Goal: find which of 13 crystals of space group C2/m comes to a formation energy of -1.224 eV/atom, within 0.080 eV/atom. I ran MACE-MPA-0 in MACE, one candidate after another.

For each candidate, the mean nearest-neighbour distance from earlier calculations is as follows.

```
candidate,mean nearest-neighbour distance (Å)
Bi4AsBrO4,2.46
CuAu2Pt3,2.72
Hf5N5O2,2.17
Zr4Ti3N7,2.18
LiAg3I4,3.04
Ni2Au,2.58
Ni2Cu3,2.50
Li2GaInO4,2.07
CoNiRu2Si8,2.33
Hf2TaC3,2.27
Cd2As2O7,1.82
NaAgO2,2.13
W3Mo4,2.74
```

In earlier results for crystals of space group C2/m, the formation energy is mostly higher when the mean nearest-neighbour distance is larger. This trend guides the choice. I started with CoNiRu2Si8, which gives -0.377 eV/atom. Above the target, so I went to a smaller mean nearest-neighbour distance. Li2GaInO4 (2.07 Å) gives -1.950 eV/atom. By a straight line through the two latest results, the target lies near a mean nearest-neighbour distance of 2.19 Å. So next is Zr4Ti3N7, at 2.18 Å: -1.710 eV/atom. Too low. I moved to Hf2TaC3, whose mean nearest-neighbour distance is larger at 2.27 Å, and got -0.936 eV/atom. After four runs, the search ends without a match. Going by the results so far and the rule I used to pick candidates, the crystal I am after should have a mean nearest-neighbour distance between 2.18 Å and 2.27 Å, but none of the untried candidates falls in that range. The closest I got was Hf2TaC3, at -0.936 eV/atom.